The Young's modulus of CdSe (wurtzite) as a function of share of Cd replaced by Hg: locating a target value

The aim here is to find the share of Cd replaced by Hg at which the Young's modulus of CdSe (wurtzite) comes to 59.43 GPa, within 1.00 GPa. Each step is a Stillinger-Weber calculation run in LAMMPS. Calculations are available only at 0, 16.7, 66.7, 83.3 and 100 %, so the answer has to be one of these settings.

Starting at 83.3 %, we find 54.60 GPa.

The result lies below the target, and the direction is not yet known, so we add a run at 100 %. It gives 50.37 GPa.

Drawing a straight line through the last two results, we expect the target near 64 %. We therefore run at 66.7 %, the closest available setting, and obtain 58.97 GPa.

That settles it: 66.7 % gives 58.97 GPa, close enough to 59.43 GPa.